For 14 crystals that contain aluminium I look for a band gap of 1.026 eV, allowing 0.090 eV. The band gap is calculated in SIESTA with PBE+D3(BJ), one candidate after another. Before these calculations I relaxed the crystal structures with a different method, PBEsol.

Each candidate's mean atomic mass is given below. These values are known before the search starts.

```
candidate           mean atomic mass (u)
Al8Sb4AsP3 (R3m)                   54.42
Al4Sb2AsP (R3m)                    57.17
Ga3AlN4 (P3m1)                     36.52
Al5As2P3 (Imm2)                    37.77
MgAl2S4 (spinel)                   29.50
Al2GaIn2As5 (R3m)                  72.79
AlGaInAs3 (Cm)                     72.72
Al2GaInS6 (Pm)                     43.09
LiAlO2 (R-3m)                      16.48
AlIn2AsP2 (I-4m2)                  65.58
AlGaIn2S6 (Cm)                     51.87
Al2Ga4P3N3 (P3m1)                  38.98
Al2Ga3P5 (Cm)                      41.80
AlGaInAs3 (Pmn2_1)                 72.72
```

Among crystals that contain aluminium, a higher mean atomic mass has mostly gone with a smaller band gap in earlier results. I let this guide which candidate to try. A first calculation, for Al4Sb2AsP, gives a band gap of 0.601 eV. Too low. I therefore pick AlGaIn2S6, whose mean atomic mass is lower at 51.87 u, and obtain 1.065 eV. The search is complete after two runs, since this is the crystal sought.